At which strain along [100] under uniaxial stress does the volume per atom of Ga5Sb4As (Imm2) reach 28.90 Å³, within 0.02 Å³? Calculations with PBE in GPAW 26.7.0 answer this. Only the values -1.5, -0.75, 0, +0.75 and +1.5 % can be sampled in the calculations.

The starting point is 0 %. It gives 28.70 Å³. The value so far is too low. We know that stretching a crystal usually gives it more volume. The next run therefore used +1.5 %. It gave 28.91 Å³. This meets the target of 28.90 Å³ within the tolerance. The search ends.